Which of 11 crystals of space group Pmm2 has a longitudinal speed of sound of 5.801 km/s, to within 0.080 km/s, is determined by calculating one candidate after another with MACE-MPA-0 in MACE. For each candidate, the volume per atom has been obtained in earlier calculations. These values are collected in the table below.

```
candidate,volume per atom (Å³)
MnCd3Se4,29.22
AgIrW2,15.59
ScIn5N6,15.95
NiPdSiGe,13.85
Ta2WMoC4,10.83
Ga4SbAs2P,24.27
Ga2In2SbAs2P,27.29
Ta3Co5Rh2Ru2,13.44
CoNi6Pd,11.54
MnFe2Co3Ni6,11.26
Al2In2SbAs2P,26.89
```

For crystals of space group Pmm2, a larger volume per atom has been found in earlier results to go mostly with a lower longitudinal speed of sound, and the selection was guided accordingly.

1. The search is started with Ta2WMoC4, which gives 6.538 km/s.
2. With the result above the target, ScIn5N6 is selected next for its larger volume per atom of 15.95 Å³. This yields 5.292 km/s.
3. A linear estimate from the two most recent results points to a volume per atom of about 13.86 Å³. The nearest remaining candidate is NiPdSiGe, with 13.85 Å³, for which 4.650 km/s is obtained.
4. The result for NiPdSiGe departs from the target despite the rule of thumb. Since the volume per atom is evidently not all that matters, the search is continued with the remaining candidates. With the result below the target, MnFe2Co3Ni6 is selected next for its smaller volume per atom of 11.26 Å³. This yields 6.025 km/s.
5. The straight line through the latest two results reaches the target near a volume per atom of 11.68 Å³. CoNi6Pd, whose volume per atom of 11.54 Å³ is the closest of the remaining candidates, is calculated next and gives 5.768 km/s.

This is within the tolerance of the target, 5.801 km/s, and this crystal is therefore identified as the one sought. The search ended after five runs.